The question is at which biaxial strain in the (110) plane the mean nearest-neighbour distance of NaLaTi2O6 (P4/mmm) reaches 2.074 Å, within 0.001 Å. Calculations with PET-OMat-S+D3(BJ) in UPET 0.3.1 answer it. Calculations are available only at -1, 0, +1 and +2 %.

A first calculation at 0 % gives 2.085 Å. It is known that stretching a crystal usually moves its atoms apart. As the current value is too high, the next run uses -1 % and gives 2.073 Å.

With this value inside the tolerance, no further runs are needed. Interpolation between the runs puts exactly 2.074 Å at about -0.92 %.